The task is to find the strain along [100] under uniaxial stress that brings the density of states near the Fermi level of Ti3Co2NiSi3 (Amm2) to 0.717 states/eV per atom within 0.005 states/eV per atom. I use PBEsol in VASP 6.6.1 for each run. Runs are only possible at -3, -1.5, 0, +1.5 and +3 %.

I start at 0 %, which gives 0.756 states/eV per atom. Since the result is too high and a single run shows no direction, I add a run at −1.5 %. It yields 0.795 states/eV per atom. A linear estimate from the last two runs puts the target at about +1.5 %. I use the nearest setting, +1.5 %, and obtain 0.732 states/eV per atom. Since the last step helped but did not reach the target, I go further, to +3 %. The result is 0.720 states/eV per atom. I am now within the tolerance of the target and stop after four runs.

The following table gathers the runs in sequence, from the first to the last.

| strain (%) | DOS within 0.2 eV of the Fermi level (states/eV per atom) |
|---|---|
| 0 | 0.756 |
| −1.5 | 0.795 |
| 1.5 | 0.732 |
| 3 | 0.720 |